For InSe (rock salt), at which share of In replaced by Al does the mean nearest-neighbour distance come to 2.876 Å within 0.009 Å? This is settled by SOGGA calculations in VASP 6.6.1. We can run at 0, 25, 50, 75 and 100 % and at no other settings.

The first run, at 25 %, gives 2.849 Å. Too low so far. A second run at 75 % is needed to see which way to move. Result: 2.748 Å.

A straight line through the last two runs reaches the target at about 12 %. The nearest setting available is 0 %, which gives 2.892 Å. Closing this one unmatched. 0 % is the closest result (2.892 Å), but like its neighbour it sits outside the tolerance. Since 2.876 Å lies between the results for 0 % and 25 %, a straight-line estimate puts it at about 9 %.

Full list of runs, earliest at the top:

```
share replaced (%)  mean nearest-neighbour distance (Å)
25                                                2.849
75                                                2.748
0                                                 2.892
```